### Finding the biaxial strain in the (001) plane at which Al6Co2RhRu3 (Cm) reaches a chosen density

This part asks at which biaxial strain in the (001) plane the density of Al6Co2RhRu3 (Cm) comes to 7.786 g/cm³, with a tolerance of 0.020 g/cm³. To answer this, calculations were run with PBEsol in VASP. Only a fixed set of settings is available for the runs, namely -3.6, -2.4, -1.2 and 0 %.

The value at 0 %, the first setting tried, is 7.544 g/cm³. The current result is too low. From physics it is known that stretching a crystal usually lowers its density. Following this, the next run used −1.2 % and gave 7.668 g/cm³.

Drawing a straight line through the last two results puts the target at about −2.3 %. The closest available setting is −2.4 %, and there the value is 7.797 g/cm³. With this value inside the tolerance, the search is finished.